Target maximum zone-centre phonon frequency without LO shift among crystals of space group P4mm

The aim is to find a crystal among 11 crystals of space group P4mm whose maximum zone-centre phonon frequency without LO shift is 222 cm⁻¹, accurate to 20 cm⁻¹. Candidates are run one at a time with PBEsol in VASP. The volume per atom of each candidate is already known from earlier calculations and is listed below.

```
candidate   volume per atom (Å³)
Na2Cu2TeSe                20.283
Al3AgPtRh                 14.444
KInBrCl                   28.089
SrCaTiSnO6                12.534
CsNa2CuSe2                30.353
CsNa2CuS2                 27.634
TaAlRhRu                  14.366
NbRu2Mo                   15.191
PbTiO3                    12.582
CsNa2CuTe2                35.651
Y2ScInN4                  13.189
```

Earlier results for crystals of space group P4mm show that those with a larger volume per atom mostly have a lower maximum zone-centre phonon frequency without LO shift, which guides the choice. A first calculation, for TaAlRhRu, yields a maximum zone-centre phonon frequency without LO shift of 340 cm⁻¹. Too high, then, so we look for a larger volume per atom and pick Na2Cu2TeSe (20.283 Å³). The result is 181 cm⁻¹. Too low, then, so we look for a smaller volume per atom and pick NbRu2Mo (15.191 Å³). The result is 214 cm⁻¹. That matches the target of 222 cm⁻¹, and the search stops after three runs.